This section seeks the pressure at which ZrHf2O6 (P-3m1) attains a volume per atom of 10.54 Å³, to within 0.03 Å³, using r2SCAN as implemented in VASP 6.6.1. Calculations are available only at 0, 5, 10 and 15 GPa, so the answer can be given only in terms of these settings.

The first run, at 0 GPa, gives 10.75 Å³. The value obtained so far is too high, and since pressure lowers the volume per atom, the next run was placed at 10 GPa, which gave 10.39 Å³. From a straight line through the last two results, the target should be reached at about 5.8 GPa, and the run at the nearest available setting, 5 GPa, yields 10.56 Å³. With this value inside the tolerance, the search is complete, having taken three runs in total.

The table below summarises these runs, each listed in its place in the sequence of the work.

```
pressure (GPa)	volume per atom (Å³)
0	10.75
10	10.39
5	10.56
```